Calculations with PBE0-1/3 in the unnamed code were used to establish at which pressure the mean nearest-neighbour distance of Lu2Si2O7 (C2/m) comes to 1.708 Å, with a tolerance of 0.002 Å. Only the settings 0, 4, 8, 12 and 16 GPa can be used for the runs.

The first setting tested was 0 GPa, giving 1.727 Å. It is known that pressure usually brings the atoms closer together. Because the current value is too high, 4 GPa was chosen next, and it yielded 1.717 Å. A straight line through the last two runs reaches the target at about 7.6 GPa. The nearest available setting, 8 GPa, gave 1.708 Å. This lies within the tolerance, and the search was completed.

The following table collects every run described in this section, ordered as they were made.

| pressure (GPa) | mean nearest-neighbour distance (Å) |
|---|---|
| 0 | 1.727 |
| 4 | 1.717 |
| 8 | 1.708 |